### Locating a target lattice parameter a for AlCuO2 (R-3m) by scanning the pressure

For AlCuO2 (R-3m), the pressure giving a lattice parameter a of 2.841 Å within 0.005 Å is sought through PBEsol calculations in VASP 6.6.1. We considered exclusively the values 0, 4, 8, 12 and 16 GPa.

We start at 8 GPa and obtain 2.801 Å. The value so far is too low. Since pressure usually shortens the lattice parameters, the next run uses 4 GPa and gives 2.824 Å. A straight line through the last two runs reaches the target near 1.0 GPa. The nearest available setting, 0 GPa, gives 2.851 Å. Since neither 0 GPa nor 4 GPa gives a result within the tolerance, no setting is found, even though these neighbours bracket the target of 2.841 Å. The closest is 0 GPa, at 2.851 Å. By linear interpolation, the target corresponds to about 1.5 GPa.